The aim is to find the biaxial strain in the (0001) plane at which InAgO2 (R-3m) has an in-plane stress of -2.0 GPa, within 0.2 GPa. The runs use PBEsol in VASP. Runs can be made at -1, -0.5, +0.5 and +1 % only.

The search starts at -0.5 %. This gives -1.0 GPa. So far the value was too high. The search moved to -1 % because more stretching needs more tensile stress. This run gave -2.0 GPa. This is close enough to the target. The search took two runs in all.